## Screening crystals that contain silicon for a chosen formation energy

The question in this part is which of 11 crystals that contain silicon has a formation energy of -2.089 eV/atom, within 0.080 eV/atom, where the formation energy is calculated for one candidate at a time with AM05 in SIESTA. From earlier calculations, the mean nearest-neighbour distance is available for every candidate, as shown in the following table.

| candidate | structure | mean nearest-neighbour distance (Å) |
|---|---|---|
| PdPtSi2 | Pmn2_1 | 2.433 |
| Cd2SiSnO6 | R3 | 1.926 |
| SiO2 | P6_222 | 1.622 |
| Hg4SiS6 | Cc | 2.359 |
| CoPtSiGe | P2_1/m | 2.345 |
| Si5Ge7 | Cm | 2.399 |
| TiTa3Zn2Si2 | Fmm2 | 2.736 |
| SnSiO4 | C222_1 | 1.699 |
| Ta3WSi2 | C2 | 2.555 |
| Co2Ni2Si3Ge | Pm | 2.274 |
| SiGe10Sn4C | Pm | 2.429 |

Earlier results for crystals that contain silicon show that those with a larger mean nearest-neighbour distance mostly also have a higher formation energy, and this trend was used to guide the choice of candidates.

Starting with CoPtSiGe, the formation energy comes out as -0.559 eV/atom.

The result is too high, which points to a smaller mean nearest-neighbour distance. The next candidate is therefore SnSiO4, with a mean nearest-neighbour distance of 1.699 Å, and it gives -2.053 eV/atom.

As this falls within the allowed deviation from -2.089 eV/atom, this crystal is the one that was sought, and the search stopped here.